**Finding a crystal with the right minimum direct gap among crystals that contain tellurium**

Our goal is to find, among 9 crystals that contain tellurium, a crystal with a minimum direct gap of 0.556 eV, to within 0.050 eV. The minimum direct gap is calculated with PBE in CP2K, one candidate at a time. We took the structures as relaxed with PBEsol and did not relax them again. For every candidate we already know the mean atomic mass, listed below.

```
candidate   structure  mean atomic mass (u)
Sn2TeO5          C2/c                    56
AgBiTeO        P4/nmm                   115
Ba2TeO5          C2/c                    60
Pb3Te2Se        P-3m1                   159
Sc2Ni2SnTe        R3m                    76
Ge5Te3S2           Cm                    81
Y3AgTeSeS3        P-6                    75
MgZn2Te2Se       Imm2                    82
Ta2Te2Se9        Fdd2                   102
```

Among crystals that contain tellurium, earlier results show that a higher mean atomic mass mostly comes with a smaller minimum direct gap. This guides which candidate we try next. The first candidate is Pb3Te2Se, which gives 0.403 eV. This is below the target. The next crystal is AgBiTeO, whose mean atomic mass of 115 u is lower. It gives 0.544 eV. We can stop here. AgBiTeO comes out at 0.544 eV, which is on target, after two runs.